Which of the crystals of space group Fm-3m has the refractive index we are after?

Out of 8 crystals of space group Fm-3m, which one comes to a refractive index of 1.442, within 0.010? We check the candidates one after another with LDA in Quantum ESPRESSO 7.5. The atomic positions and cell shapes come from an earlier relaxation with PBEsol.

The table below collects the minimum direct gap of each candidate, taken from earlier calculations.

```json
[
  {"candidate": "Cs3AlF6", "minimum direct gap (eV)": 6.31},
  {"candidate": "Cs2NaLaCl6", "minimum direct gap (eV)": 4.98},
  {"candidate": "Cs2LiLaCl6", "minimum direct gap (eV)": 4.82},
  {"candidate": "Cs2GeCl6", "minimum direct gap (eV)": 2.00},
  {"candidate": "Cs2SiF6", "minimum direct gap (eV)": 7.02},
  {"candidate": "Rb2SiF6", "minimum direct gap (eV)": 7.03},
  {"candidate": "Cs2NaYCl6", "minimum direct gap (eV)": 4.93},
  {"candidate": "Cs2PtCl6", "minimum direct gap (eV)": 1.87}
]
```

The choice is guided by a pattern seen earlier in crystals of space group Fm-3m. Those whose minimum direct gap is larger mostly have a lower refractive index. Our first calculation, for Cs2GeCl6, gives 1.747. The result is above the target, so we turn to a crystal with a larger minimum direct gap, namely Cs3AlF6 (6.31 eV), which gives 1.530. The value lies above the target. A crystal with a larger minimum direct gap should help, so Rb2SiF6 (7.03 eV) is next, giving 1.404. A linear estimate from the last two results points to a minimum direct gap near 6.81 eV. Of those still untested, Cs2SiF6 is closest at 7.02 eV, and it comes out at 1.440. This is the crystal we were looking for.